### Tuning the density of Ni2SiGe (Pmn2_1) through the biaxial strain in the (001) plane

The question was which biaxial strain in the (001) plane brings the density of Ni2SiGe (Pmn2_1) to 7.13 g/cm³, give or take 0.01 g/cm³. I answered it with PBEsol runs in VASP. We can only run it at 0, +1, +2 and +3 %.

I began with a run at 0 %. It came out at 7.26 g/cm³. We are too high at this point. It is known that stretching a crystal usually lowers its density. That points to +2 %, which gives 7.13 g/cm³. This lies within the tolerance of the target. The search took two runs.